The task is to identify which of 11 crystals of four elements has a net spin moment per atom of 0.15 μB, within 0.03 μB. The net spin moment per atom is calculated with PBE in VASP 6.6.1, one candidate at a time. The candidates and their mean nearest-neighbour distance, as known from earlier calculations, are given in the table below.

| candidate | structure | mean nearest-neighbour distance (Å) |
|---|---|---|
| Zn2GaCoN | P4/mmm | 2.16 |
| TiNbSn2O6 | P4/mmm | 2.14 |
| Al3CoPtRu | P4mm | 2.55 |
| Ti2FeNiSn2 | P-4m2 | 2.59 |
| Sr2MnHgO4 | P4/mmm | 2.24 |
| Fe2CoNi3Pt2 | C2/m | 2.58 |
| TbY2ClO4 | P4/mmm | 2.36 |
| HfTiV2S8 | Cmm2 | 2.34 |
| Al2CoCuRu2 | Cmmm | 2.53 |
| VWMo2O8 | Pmmm | 1.97 |
| ZrHfV2O8 | C222 | 1.97 |

In earlier results for crystals of four elements, the crystals with a larger mean nearest-neighbour distance mostly also have a larger net spin moment per atom. The search makes use of this. Sr2MnHgO4 is calculated first. Its net spin moment per atom is 0.00 μB. The value is below the target. A larger mean nearest-neighbour distance is therefore sought, and HfTiV2S8 (2.34 Å) is calculated next, giving 0.16 μB. The search among the crystals is therefore complete, with this crystal meeting the target of 0.15 μB.